The question here is which of 11 films with (001) faces has a net spin moment per atom of 0.33 μB, within 0.07 μB. We calculate the net spin moment per atom one candidate at a time, with revPBE in SIESTA. The structures used here were relaxed beforehand with PBE. Each candidate's density of states near the Fermi level is known from previous calculations and is listed below.

```
candidate,crystal structure,film,DOS within 0.2 eV of the Fermi level (states/eV per atom)
TaVWSi6(001),–,"13 Å, V at the surface",0.6
Co(001),fcc,3.5 Å,1.1
TiVSi4(001),P2/c,6.1 Å,0.6
Mn3CrB4(001),–,"8 Å, Cr at the surface",0.7
VO2(001),C2/m,6.2 Å,0.3
MnB(001),–,"8 Å, Mn at the surface",0.7
Mn2AlSb(001),P2_1,14.8 Å,0.6
Mn3CoB4(001),–,"8 Å, Co at the surface",0.6
Mn3FeB4(001),–,"8 Å, Fe at the surface",0.6
Fe4Ni(001),I4/mmm,7.1 Å,1.3
HfCo2Ni2As2(001),–,"8 Å, Co at the surface",1.1
```

Among films with (001) faces, a higher density of states near the Fermi level has mostly gone with a larger net spin moment per atom in earlier results, and the search uses this to choose candidates.

Our first calculation is for Mn2AlSb(001), with a result of 1.31 μB.

That is too high, so we move to a crystal with a lower density of states near the Fermi level: VO2(001), at 0.3 states/eV per atom. It gives 0.33 μB.

That matches 0.33 μB within the tolerance, so this crystal is the one, found after two runs.